**Determination of the biaxial strain in the (010) plane at which Sr2ZrO4 (Pbam) attains a given volume per atom**

The question to be answered is at which biaxial strain in the (010) plane the volume per atom of Sr2ZrO4 (Pbam) reaches 15.26 Å³, within 0.01 Å³. It is answered by calculations with PBE in VASP. Only a limited set of settings is available for the calculations, namely -1, -0.5, 0, +0.5 and +1 %.

A first run is made at 0 %, and a value of 15.33 Å³ is obtained. The next setting is fixed by the observation that stretching a crystal usually gives it more volume. As the present value is too high, the run is made at −0.5 %. It gives 15.26 Å³. The target of 15.26 Å³ is thus met within the tolerance, and the search is complete after two runs.